**Finding the share of Se replaced by Te at which Sn3Se4S2 (single layer) has the desired band gap**

For Sn3Se4S2 (single layer), the share of Se replaced by Te is sought at which the band gap equals 0.49 eV to within 0.01 eV. The calculations use PBEsol in VASP 6.6.1. Runs may be made at 0, 25, 50 and 100 %. No other settings are possible.

The search begins at 100 %, with a result of 0.00 eV. The first value, obtained at the extreme setting, falls short of the target. Only one side is left open, and the next run, with 50 %, gives 0.47 eV.

The direction was correct but the distance insufficient, so 0 % is tried next. It yields 0.89 eV. The target is bracketed by 0 % and 50 %. A run at 25 %, which lies between them, gives 0.49 eV. This agrees with the target of 0.49 eV within the tolerance. The search stops.

A summary of the runs, in the sequence in which they were made, is given below.

```
share replaced (%)  band gap (eV)
100                          0.00
50                           0.47
0                            0.89
25                           0.49
```